The question is at which biaxial strain in the (001) plane the density of Ti2N (I4_1/amd) reaches 4.911 g/cm³, within 0.005 g/cm³. Calculations with GFN1-xTB in tblite answer it. The permitted settings are -1, 0, +1 and +2 %. Runs at other settings are not possible.

Starting at 0 % gives a value of 4.967 g/cm³. The result up to now is too high. The relevant fact is that stretching a crystal usually lowers its density. This points toward +1 %. At +1 % the value is 4.938 g/cm³.

Drawing a straight line through the last two results gives about +1.9 %. The closest setting available is +2 %. It yields 4.912 g/cm³. The tolerance is met. The search is complete after three runs.